## Screening point defects in crystals that contain indium for a chosen maximum gap near the Fermi level

Let's find a crystal among 11 point defects in crystals that contain indium whose maximum gap near the Fermi level is 0.959 eV, within 0.030 eV. We run GPAW 26.7.0 with r2SCAN on one candidate at a time.

The table below lists the change in volume per atom for each candidate, taken from earlier calculations.

```
candidate,crystal structure,defect,change in volume (%)
YSc2InN4,P2/m,25% O,-0.628
Al2InN3,P3m1,"Hg-doped, cell of 48 atoms",0.148
AlIn3AsP3,P3m1,8.33% Si,0.474
Al2In2AsP3,Pm,"Si-doped, cell of 32 atoms",-0.205
InAs,zinc blende,"Te-doped, cell of 32 atoms",2.476
In5AsP4,R3m,"S-doped, cell of 30 atoms",1.104
Al5InAs6,Cm,"Sn-doped, cell of 24 atoms",2.494
In2B3N5,Imm2,20% C,1.637
Ga2InN3,I-4m2,"16.7% C, +2% biaxial strain in the (001) plane",1.463
Al5InN6,P3m1,"Si-doped, cell of 48 atoms",3.778
AlIn2As3,I-4m2,16.7% Te,6.470
```

For point defects in crystals that contain indium, earlier results suggest that a larger change in volume per atom mostly goes with a smaller maximum gap near the Fermi level. That tells us which candidate to try.

Our first choice is S-doped In5AsP4, and we get 0.531 eV. As the result falls short of the target, YSc2InN4 with 25% O, with a smaller change in volume per atom of -0.628 %, is calculated next and gives 1.435 eV. A straight line through the two latest results crosses the target at a change in volume per atom of about 0.284 %. So we pick Hg-doped Al2InN3, with 0.148 %, and get 1.144 eV. A straight line through the last two results puts the target at a change in volume per atom of about 0.641 %. Of the crystals left, AlIn3AsP3 with 8.33% Si comes closest with 0.474 %, and it gives 0.940 eV. This result is close enough to 0.959 eV, which makes it the crystal we were after.